The search covers 13 crystals of space group Pmmn. The goal is a density within 0.1 g/cm³ of 5.5 g/cm³, computed with LDA in CP2K for one candidate after another. The mean atomic mass of each candidate is already known:

```
candidate,mean atomic mass (u)
ZrNCl,46.9
ZrIN,77.4
InSb,118.3
ZrTiO4,33.8
CrSBr,54.7
ZrMoS4,52.6
CuTe,95.6
GaAlP2,39.7
CoSBr,57.0
TiBrO,47.9
TiNiSi2,40.7
NiSBr,56.9
TiIN,62.9
```

Earlier results for crystals of space group Pmmn show that those with a higher mean atomic mass mostly have a higher density. This guides the choice. We begin with ZrNCl. Its density comes out as 4.2 g/cm³. To raise the value, the next choice has a higher mean atomic mass: ZrIN, with 77.4 u, giving 5.5 g/cm³. The result meets the target, so this crystal ends the search.